We had 11 crystals that contain gallium and wanted one with a band gap of 0.99 eV, give or take 0.06 eV. Each candidate took its own PBE calculation in Quantum ESPRESSO, one after the other. The table below gave the mean atomic mass of each candidate, known before the search started.

```
candidate     structure  mean atomic mass (u)
Al3Ga2BAs6         P3m1                 56.73
GaAgSe2           I-42d                 83.88
GaIn2As2N          Imm2                 77.20
Ga3InN4              Pc                 47.50
GaInO2         P6_3/mmc                 54.14
Ga5In3P8           P3m1                 58.80
Ga3InP4              Pm                 55.99
Al3GaSb3P          Amm2                 68.37
Li4AlGa2InO8         C2                 27.31
AlGaIn2Se6           Cm                 80.02
Mg3Ga2N4           C2/c                 29.82
```

The choice was guided by earlier results for crystals that contain gallium, where those with a higher mean atomic mass mostly had a smaller band gap. First up was Al3Ga2BAs6. Its band gap was 0.00 eV. To bring the value up, the next pick had a lower mean atomic mass. It was Mg3Ga2N4, whose mean atomic mass was 29.82 u, and the result was 1.41 eV. Since the result was above the target, we moved to a higher mean atomic mass and took Ga3InN4 (47.50 u), which gave 0.96 eV. That matched 0.99 eV, which made this the crystal we had been after.